One of 10 crystals of space group P6_222 is to be identified whose transverse speed of sound comes to 5.292 km/s, within 0.100 km/s. The candidates are calculated in turn with MACE-MPA-0 in MACE. Values of the volume per atom are available for every candidate from prior calculations. They are given in the table.

```
candidate,volume per atom (Å³)
CaTeO4,19.011
TiSi2,13.916
Mg2Co,17.166
MoSi2,13.472
CaSeO4,17.198
MoPb2,22.555
NbSi2,14.680
MoSn2,19.640
Mg2Pd,19.296
VGa2,15.043
```

Among crystals of space group P6_222, a larger volume per atom has mostly gone with a lower transverse speed of sound in earlier results, and the choice is made accordingly.

The first candidate is MoPb2, whose transverse speed of sound comes out as 1.570 km/s. This is too low, so a crystal with a smaller volume per atom is taken next: NbSi2, with a volume per atom of 14.680 Å³. It gives 4.900 km/s. The last two results, connected by a straight line, point to a volume per atom of about 13.753 Å³. The next candidate is therefore TiSi2, whose volume per atom of 13.916 Å³ is closest. Its result is 5.293 km/s. This crystal is therefore the one sought, and the search ends.